### Search among crystals of three elements for a given shear modulus

This search looks for a shear modulus of 30 GPa, within 2 GPa, among 11 crystals of three elements. Each candidate is calculated in turn, using GFN1-xTB in tblite 0.8.0.

Earlier calculations provide the volume per atom for all candidates, as listed here.

```
candidate        volume per atom (Å³)
Si4Ge7Sn (P3m1)                24.123
Ga4BAs5 (R3m)                  22.131
In2AsP (Ama2)                  27.243
Al6As5P (Cm)                   21.581
AlGa2As3 (Pm)                  23.167
Cu6Br5Cl (P31m)                23.873
Si5SnN8 (F-43m)                 9.438
Si4Ge5Sn (R3m)                 24.003
Be6Te5Se (Cm)                  20.705
In7As5P2 (R3m)                 27.599
NbMoS4 (R3m)                   16.767
```

The search relies on a rule for crystals of three elements. From earlier results, those with a larger volume per atom mostly show a lower shear modulus. First we calculate Si5SnN8. The shear modulus is 132 GPa. Above the target, so we move to a larger volume per atom. Si4Ge7Sn has 24.123 Å³ and gives 26 GPa. By a straight line through the last two points, the target lies at a volume per atom near 23.569 Å³. We pick Cu6Br5Cl, with 23.873 Å³. It gives 12 GPa. Against the rule of thumb, Cu6Br5Cl moved away from the target. Other factors than volume per atom matter too. We go on. Since the result falls short, the next pick has a smaller volume per atom: Al6As5P at 21.581 Å³, yielding 29 GPa. This crystal meets the target of 30 GPa. The search ends here.